Problem: find the thickness of a film with (100) faces for which the calculated mean nearest-neighbour distance of VO2 (P4_2/mnm) lies within 0.0030 Å of 1.8559 Å. Method: PBE, in Quantum ESPRESSO 7.5. Only the following settings are available for runs: 4.6, 6.9, 9.2 and 11.5 Å.

The run at 6.9 Å comes first and gives 1.8394 Å. This is too low, and one run cannot tell us which way to go. A second run at 9.2 Å gives 1.8400 Å. Still short of the target, we go on in the same direction to 11.5 Å, which yields 1.8563 Å. Since this is within the tolerance, the search is finished after three runs.

Here is the full list of runs from this exercise, kept in the order of calculation.

\begin{tabular}{lr}
\hline
thickness (Å) & mean nearest-neighbour distance (Å) \\
\hline
6.9 & 1.8394 \\
9.2 & 1.8400 \\
11.5 & 1.8563 \\
\hline
\end{tabular}